Searching among crystals that contain aluminium for a crystal with a set minimum direct gap

Using LAK in VASP, I calculate the minimum direct gap of 10 crystals that contain aluminium one at a time until one reaches 1.704 eV within 0.100 eV. The crystal structures used here had been relaxed beforehand with r2SCAN. I start from the known mean atomic mass of the candidates, listed here.

| candidate | structure | mean atomic mass (u) |
|---|---|---|
| ZnAl2SnN4 | Pm | 37 |
| Al3B4N7 | R3m | 16 |
| LaTiAlPbO6 | F-43m | 52 |
| AlGaIn2P4 | R3m | 56 |
| AlGaIn2O6 | Cm | 42 |
| AlGaIn2Sb2As2 | Cm | 90 |
| AlGaInSb3 | P6_3mc | 96 |
| AlGa3TlP5 | R3m | 60 |
| Al2In4Sb3P3 | Cm | 81 |
| Al2GaBiAs2 | I-4m2 | 80 |

The choice follows what earlier results show for crystals that contain aluminium, namely that the minimum direct gap tends to fall as the mean atomic mass rises.

My first run is for AlGaInSb3, and the result is 0.330 eV. That is too low, so I take a crystal with a lower mean atomic mass next: Al2GaBiAs2, whose mean atomic mass is 80 u. It gives 0.945 eV. The straight line through the last two results crosses the target at a mean atomic mass near 60 u. The nearest candidate still open is AlGa3TlP5, with 60 u, and its result is 1.398 eV. A linear estimate from the last two results gives a mean atomic mass of roughly 46 u. The closest remaining candidate is AlGaIn2O6 (42 u), which yields 2.416 eV. Drawing a straight line through the last two points, I expect the target near a mean atomic mass of 55 u. I take AlGaIn2P4, at 56 u the nearest one left, and get 1.698 eV. The result lies within the tolerance, so this crystal is the one sought.